I looked for the biaxial strain in the (001) plane at which TiAl (P4/mmm) has a density of 3.89 g/cm³, allowing 0.01 g/cm³ either way, using PBEsol in GPAW. The calculations can only be carried out at -3, -1.5, 0, +1.5 and +3 %, so the answer is limited to these settings.

The starting point was 0 %, where the result was 3.93 g/cm³. With the result too high, I relied on the fact that stretching a crystal usually lowers its density. That points towards +1.5 %, which gave 3.89 g/cm³. With this result the target is met within the tolerance, after two runs.